Among 10 crystals of space group Cm that contain nitrogen, we look for a band gap of 2.581 eV, within 0.200 eV, by computing one candidate at a time with r2SCAN in VASP. The crystal structures come from a prior relaxation with PBEsol.

All candidates come with a known mean atomic mass, given in the following table.

\begin{tabular}{lr}
\hline
candidate & mean atomic mass (u) \\
\hline
CrMoN2 & 44.0 \\
AlGa5N6 & 38.3 \\
TaNb5N10 & 49.1 \\
ScAl3N4 & 22.7 \\
NbW2CN2 & 83.4 \\
TaMoCN & 75.7 \\
Y3ScSi6N8O6 & 28.7 \\
AlB2N3 & 15.1 \\
AlInB3N5 & 24.4 \\
YGa2N3 & 45.1 \\
\hline
\end{tabular}

The choice of candidates follows a trend seen in earlier results for crystals of space group Cm that contain nitrogen. In these, a higher mean atomic mass usually comes with a smaller band gap.

Y3ScSi6N8O6 comes first, with a calculated band gap of 3.066 eV.

The value exceeds the target. We therefore choose AlGa5N6, whose mean atomic mass is higher at 38.3 u, and obtain 2.707 eV.

This crystal fulfils the criterion, which concludes the search.